Which of 10 crystals of space group I-42m that contain sulfur has a longitudinal speed of sound of 4.377 km/s, within 0.050 km/s? I calculate the longitudinal speed of sound with MACE-MPA-0 in MACE, one candidate at a time. Below is the mean atomic mass of all candidates, known before the search.

| candidate | mean atomic mass (u) |
|---|---|
| KLi2PS4 | 26.5 |
| ScGaAg2S4 | 57.3 |
| GaCd2AgS4 | 66.3 |
| GaInAg2S4 | 66.1 |
| Mg2AlCuS4 | 33.4 |
| MnIn2AgS4 | 65.1 |
| Cu2PS4 | 40.9 |
| KMg2InS4 | 41.3 |
| AlGaAg2S4 | 55.1 |
| Mg2InCuS4 | 44.4 |

For crystals of space group I-42m that contain sulfur, a higher mean atomic mass has mostly gone with a lower longitudinal speed of sound in earlier results, and this guides my choice. The first candidate is Mg2AlCuS4, and its longitudinal speed of sound comes out as 5.959 km/s. This is too high, so I take a crystal with a higher mean atomic mass next: GaCd2AgS4, whose mean atomic mass is 66.3 u. It gives 4.050 km/s. By a straight line through the two latest results, the target should lie at a mean atomic mass near 60.7 u. The remaining crystal closest to this is ScGaAg2S4 (57.3 u). Its result is 4.198 km/s. A straight line through the last two results puts the target at a mean atomic mass of about 46.4 u. Of the candidates left, Mg2InCuS4 comes nearest (44.4 u), and it gives 5.202 km/s. I draw a straight line through the last two points and read off a mean atomic mass of about 55.0 u. Among those left, AlGaAg2S4 (55.1 u) is nearest, and I get 4.573 km/s. After five runs, I have not found the crystal I am looking for. The results so far and the rule that guided the search put its mean atomic mass between 55.1 u and 57.3 u, but none of the candidates I have not yet tried falls in that range. The closest result was for ScGaAg2S4, at 4.198 km/s.